## Biaxial strain in the (001) plane required for a target volume per atom in Si3Ge4Sn (Pmm2)

For Si3Ge4Sn (Pmm2), the biaxial strain in the (001) plane giving a volume per atom of 22.41 Å³, within 0.06 Å³, was sought. The runs used PBEsol in VASP 6.6.1. Runs were available for -4.5, -3, -1.5 and 0 %, and only for these.

The run at 0 % came first and yielded 22.82 Å³. It is known that stretching a crystal usually gives it more volume. With the value too high, -3 % was chosen next and gave 22.02 Å³.

The straight line through the last two points crossed the target at about -1.5 %. At -1.5 %, the nearest setting, the result was 22.41 Å³. This was within the tolerance, and the search ended after three runs.

The runs described above are listed below in the order in which they were carried out.

| strain (%) | volume per atom (Å³) |
|---|---|
| 0 | 22.82 |
| -3 | 22.02 |
| -1.5 | 22.41 |